Finding the biaxial strain in the (100) plane that gives TiO2 (Pnma) the wanted density

Goal: the biaxial strain in the (100) plane that brings the density of TiO2 (Pnma) to 3.949 g/cm³, within 0.008 g/cm³. Each run is a calculation with HSE06 in the unnamed code. The calculations can be set up at -1.2, 0, +1.2 and +2.4 %, and at no other settings.

The first run, at 0 %, gives 3.893 g/cm³.

So far the result is too low. It is known that stretching a crystal usually lowers its density. That points to -1.2 % as the next setting, and it gives 3.948 g/cm³. With this result inside the tolerance, the search is complete after two runs.